## Matching a chosen lattice parameter a within a set of crystals of space group P4/nmm that contain silicon

Goal of this workflow: among 12 crystals of space group P4/nmm that contain silicon, find one whose lattice parameter a is within 0.0300 Å of 3.7004 Å. The candidates are calculated one at a time in CP2K at the PBE level. To guide the choice, here is the known mean atomic mass of each candidate.

| candidate | mean atomic mass (u) |
|---|---|
| PtSi | 112 |
| HfSiSe | 95 |
| WSiAs | 96 |
| NbSiAs | 65 |
| MoSiAs | 66 |
| ZrSiSe | 66 |
| Mg4SiGe | 33 |
| HfSiS | 80 |
| CaZn2Si2 | 45 |
| HfSiO | 74 |
| ZrVSi | 57 |
| TaSiAs | 95 |

In earlier results for crystals of space group P4/nmm that contain silicon, the lattice parameter a was mostly smaller where the mean atomic mass was higher. We use that to pick the next candidate.

We start with WSiAs, which gives 3.4879 Å.

Too low, so we pick a candidate with a lower mean atomic mass. HfSiS has 80 u and gives 3.5333 Å.

Below target. Going to a lower mean atomic mass, we calculate MoSiAs (66 u) and get 3.4786 Å.

For MoSiAs, the value went the wrong way despite the rule of thumb. The mean atomic mass does not tell the whole story. We need to go up, so we try ZrVSi, whose mean atomic mass of 57 u is lower. The calculation gives 3.6939 Å.

This is the crystal we were looking for, and the search ends here.